**Mg2ZnC3N6 (C2/m): reaching a target lattice parameter a by varying the pressure**

The question here is at which pressure the lattice parameter a of Mg2ZnC3N6 (C2/m) comes to 5.429 Å, to within 0.020 Å. Calculations with PBEsol in the unnamed plane-wave code are used to find it. For this question, results are available only for 0, 4, 8 and 16 GPa.

A first run at 0 GPa gives a value of 5.623 Å. We know that pressure usually shortens the lattice parameters. With the current value too high, this points to 8 GPa as the next setting, and the run there gives 5.415 Å. This value is close enough to the target, so the search is finished.